Finding the biaxial strain in the (100) plane at which ZrGePb2O6 (Amm2) reaches a wanted density

This search targets a density of 8.562 g/cm³ (within 0.020 g/cm³) for ZrGePb2O6 (Amm2), varying the biaxial strain in the (100) plane. All runs use PBEsol in the unnamed code. Runs can be performed at -3.6, -2.4, -1.2 and 0 %, but not at any intermediate setting.

We start at −3.6 %, which gives 8.687 g/cm³. Given that stretching a crystal usually lowers its density, we step from a result that is too high to −2.4 %. There we find 8.555 g/cm³. This matches the target of 8.562 g/cm³ within the tolerance, so the search ends.